The question was at which strain along [0001] under uniaxial stress the mean nearest-neighbour distance of Cd5Hg3SeS7 (R3m) reaches 2.5975 Å, within 0.0009 Å. I answered it with PBE calculations in Quantum ESPRESSO. Only 0, +1.5, +3 and +4.5 % are available as settings for these runs.

Starting at 0 %, the calculation gave 2.5855 Å.
With the current value too low, and given that stretching a crystal usually moves its atoms apart, the sensible next step was +1.5 %. It produced 2.5929 Å.
Going by a straight line through the last two points, about +2.4 % should hit the target. The nearest setting, +3 %, gave 2.5975 Å.
With that, the target of 2.5975 Å is met within the tolerance, and the search is done.